# Selecting a crystal from crystals of space group Pm that contain tungsten by its formation energy

To find which of 9 crystals of space group Pm that contain tungsten reaches a formation energy of -0.29 eV/atom within 0.06 eV/atom, the candidates are calculated in turn with r2SCAN in the unnamed plane-wave code. The following table gives the mean nearest-neighbour distance of the candidates, as obtained in earlier calculations.

```
candidate     mean nearest-neighbour distance (Å)
HfTiNbWO8                                   1.989
ZrNbW2Si4                                   2.545
ZrHfW2Si4                                   2.555
HfTi2WSi4                                   2.485
TaNbW2Se8                                   2.519
Zr2HfNbW4Si8                                2.551
TiNb3Ru5W                                   2.614
Ta2WCN2                                     2.076
WSnO5                                       1.884
```

For crystals of space group Pm that contain tungsten, earlier results indicate that the formation energy is mostly higher where the mean nearest-neighbour distance is larger. The search uses this to decide which candidate to try.

The first crystal to be calculated is Ta2WCN2, and the result is -0.77 eV/atom. The result is below the target. The search therefore moves to a crystal with a larger mean nearest-neighbour distance, HfTi2WSi4 (2.485 Å), which gives -0.58 eV/atom. To bring the value up, the next candidate should have a larger mean nearest-neighbour distance. The choice is ZrHfW2Si4, at 2.555 Å, which gives -0.38 eV/atom. The last two results, joined by a straight line, meet the target at a mean nearest-neighbour distance of about 2.587 Å. Of the remaining crystals, TiNb3Ru5W (2.614 Å) is closest. It gives -0.32 eV/atom. With this result inside the tolerance, the crystal is identified, and the workflow stops after four runs.